## A search by volume per atom among crystals that contain indium

The task is to find, among 14 crystals that contain indium, one with a volume per atom of 20.5 Å³, within 0.3 Å³. Candidates are calculated one by one with GFN1-xTB in tblite 0.8.0. Known beforehand: the mean atomic mass of every candidate.

| candidate | mean atomic mass (u) |
|---|---|
| AlIn3P4 (P-4m2) | 61.92 |
| In3AsP2 (Pmn2_1) | 80.22 |
| Al2In3As4N (R3m) | 71.21 |
| In4As2PN (I-4) | 81.76 |
| GaInP2 (Pca2_1) | 61.62 |
| InB3As2N2 (R3m) | 40.64 |
| Al2InBP4 (Pmm2) | 37.94 |
| In4SbP3 (Amm2) | 84.25 |
| Al2InBAs4 (R3m) | 59.91 |
| InP (wurtzite) | 72.90 |
| In4AsP3 (Cm) | 78.39 |
| AlGaIn2As4 (P3m1) | 78.25 |
| AlIn6As2P5 (R3m) | 72.90 |
| In5AsP4 (I-4) | 77.29 |

Earlier data on crystals that contain indium help here. Those with a higher mean atomic mass tend to have a larger volume per atom. So the mean atomic mass points to the next candidate.

The first candidate is Al2InBP4. Its volume per atom comes out at 19.9 Å³. The last result is too low. So a crystal with a higher mean atomic mass is next: InB3As2N2, with 40.64 u. It gives 12.1 Å³. The result for InB3As2N2 moved away from the target. This goes against the rule of thumb. So the mean atomic mass is not all that counts. The search goes on. Since the result is too low, the next candidate has a higher mean atomic mass. This is Al2In3As4N, with 71.21 u. Its result: 22.4 Å³. The last two results define a straight line. It meets the target near a mean atomic mass of 65.57 u. Closest left: AlIn3P4, at 61.92 u, giving 25.1 Å³. For AlIn3P4 the value went the wrong way. The rule of thumb failed here. The mean atomic mass is not the only factor. The search continues. Since the result is too high, the next candidate has a lower mean atomic mass. This is Al2InBAs4, with 59.91 u. Its result: 20.6 Å³. The result is within the tolerance. The search ends with this crystal.